Among 10 films that contain oxygen, we look for one whose electron affinity lies within 0.100 eV of 1.231 eV. The calculations use VASP 6.6.1 at the r2SCAN level, one candidate at a time.

Values of band gap from earlier calculations are available for all candidates:

```
candidate        crystal structure    film  band gap (eV)
ZnO(110)                  P4_2/mnm   5.9 Å            1.9
BeO(001)                  P4_2/mnm   5.4 Å            6.1
ZrO2(101)                 P4_2/nmc   8.8 Å            4.2
Sr2MgWO6(100)                 I4/m   5.6 Å            3.1
Sr2TaGaO6(100)                I4/m   5.5 Å            3.9
YNbO4(001)                    P2/c   7.9 Å            4.0
In2O3(0001)                   R-3c   7.3 Å            2.1
NaBiO3(11-20)                  R-3  11.2 Å            1.3
La2O3(0001)                  P-3m1   6.0 Å            4.4
Cd2Ag3BiO6(010)               C2/m  10.1 Å            0.2
```

Among films that contain oxygen, a larger band gap has mostly gone with a smaller electron affinity in earlier results. The search uses this to decide which candidate to try.

We begin with Sr2MgWO6(100), which gives 1.933 eV. The result lies above the target. We therefore move to a larger band gap and try YNbO4(001) (4.0 eV), which gives 3.471 eV. The rule of thumb fails for YNbO4(001), whose result lies further from the target. The band gap alone does not decide the outcome, and the search carries on. Since the value is too high, BeO(001) is tried next because of its larger band gap of 6.1 eV. Its result is 1.288 eV. This crystal meets the target of 1.231 eV, which concludes the search after three runs.